# Matching a chosen density within a set of crystals of space group Pmn2_1

Goal of this workflow: among 14 crystals of space group Pmn2_1, find one whose density is within 0.300 g/cm³ of 8.283 g/cm³. The candidates are calculated one at a time in MACE 0.3.16 at the MACE-MPA-0 level.

The table below lists the mean atomic mass of each candidate, which is already known.

```
candidate   mean atomic mass (u)
HfTaN                        124
Mo2AsP                        74
TiNiSi2                       41
CoNiGe2                       66
SiGe3                         61
AlCu2Sb                       69
CoPdGe2                       78
TaNbAsP                       95
TiPtSiGe                      86
Fe3NiB4                       34
MgCdSn2O6                     47
Ga6BiSbAs4                    87
MnCoAs2                       66
InPt2As                      145
```

The search draws on a trend seen in earlier results for crystals of space group Pmn2_1: a higher mean atomic mass mostly comes with a higher density.

For TaNbAsP, the first candidate, we get 9.560 g/cm³. Above target. Going to a lower mean atomic mass, we calculate CoPdGe2 (78 u) and get 8.720 g/cm³. A linear estimate from the last two results points to a mean atomic mass of roughly 69 u. We take AlCu2Sb, at 69 u the nearest one left, and obtain 6.694 g/cm³. A straight line through the last two results puts the target at a mean atomic mass of about 76 u. Of the candidates left, Mo2AsP comes nearest with 74 u, and it gives 8.046 g/cm³. This is the crystal we were looking for, and the search ends here.